Search among crystals that contain molybdenum for a given band gap

Target band gap: 4.96 eV, within 0.07 eV. Candidates: 8 crystals that contain molybdenum. Calculated one by one, r2SCAN+rVV10, the unnamed code.

Known from earlier runs: the formation energy of each candidate. See the table.

```
candidate,structure,formation energy (eV/atom)
W3MoO8,P-6m2,-2.088
WMoSe4,Pmma,-0.687
Co3Mo3Si2GeSn,Pm,-0.022
Ta2Mo2Te7Se,Pm,-0.395
Mo2Te3Se,P3m1,-0.398
Na4WMoO8,F-43m,-2.308
LiMoBiO6,Imma,-1.535
Ru6MoSi6,P6/mmm,-0.241
```

We pick using a trend seen before in crystals that contain molybdenum. Those with a higher formation energy mostly have a smaller band gap. The trend is not assumed beyond crystals that contain molybdenum.

Mo2Te3Se first. Result: 0.67 eV.

Too low a result points to a lower formation energy, and Na4WMoO8, at -2.308 eV/atom, is calculated next, yielding 4.96 eV.

This is the crystal we were looking for. The search ends.